For SiC (P6_3mc), the biaxial strain in the (0001) plane is varied until the density reaches 3.103 g/cm³ within 0.010 g/cm³. Each run is a PET-OMat-S calculation in UPET. The data set covers -1.2, 0, +1.2 and +2.4 % and no intermediate settings.

The search opens with a run at 0 %, which gives 3.173 g/cm³. It is known that stretching a crystal usually lowers its density. With the current value too high, the next setting is +1.2 %, and it gives 3.105 g/cm³. Since this lies within the tolerance of the target, no further runs are needed.